The search covers 13 crystals of three elements for a density of 5.2 g/cm³, within 0.2 g/cm³. Each candidate is run separately with BLYP in SIESTA 5.4.2. Already known for all candidates is the mean atomic mass:

| candidate | structure | mean atomic mass (u) |
|---|---|---|
| Zn5CdO6 | Cm | 44.61 |
| HfV2H4 | I4_1/a | 40.63 |
| HfMo3N4 | P2/m | 65.30 |
| Cd2TeSe | P-4m2 | 107.85 |
| LiScO2 | I4_1/amd | 20.97 |
| Li3PO4 | Pmn2_1 | 14.47 |
| MgZn2O3 | P3m1 | 33.84 |
| Mg2CdO3 | Immm | 34.84 |
| Sc2PI3 | P4/mmm | 83.60 |
| TaNbO5 | Pmc2_1 | 50.55 |
| Sc3PbB | Pm-3m | 70.58 |
| TiVO4 | Cmmm | 27.13 |
| ScInN2 | Cm | 46.95 |

Among crystals of three elements, those whose mean atomic mass is higher have mostly shown a higher density in earlier results. The search uses this as a guide. First candidate: HfV2H4, with a density of 7.9 g/cm³. The result is too high. Next comes Li3PO4, whose mean atomic mass is lower (14.47 u). It gives 2.3 g/cm³. A straight line through the last two results puts the target at a mean atomic mass of about 28.02 u. Of those left, TiVO4 comes nearest (27.13 u) and gives 4.2 g/cm³. From the last two results, a straight line points to a mean atomic mass near 33.79 u. MgZn2O3 is nearest among those left, with 33.84 u, and gives 4.4 g/cm³. To go up, the next choice is Mg2CdO3, whose mean atomic mass of 34.84 u is higher. It gives 5.0 g/cm³. This crystal is the one the search was looking for.